Share of Se replaced by Te and the mean nearest-neighbour distance of ZrHfSe2S2 (single layer)

This search determines the share of Se replaced by Te that brings the mean nearest-neighbour distance of ZrHfSe2S2 (single layer) to 2.6014 Å (tolerance 0.0030 Å). Each run is a PBE calculation in Quantum ESPRESSO. Runs are available only at 0, 25, 50, 75 and 100 %.

At 25 %, the starting point, the result is 2.6148 Å. The value exceeds the target. With a single point the direction is unknown, so the next run is at 75 %, giving 2.6500 Å. From the last two runs, a straight line places the target at roughly 6 %, so the nearest available setting, 0 %, is run next and gives 2.6008 Å. The value falls inside the tolerance, and the search ends here.

The table below lists all runs described above in the order in which they were made.

```
share replaced (%)  mean nearest-neighbour distance (Å)
25                                               2.6148
75                                               2.6500
0                                                2.6008
```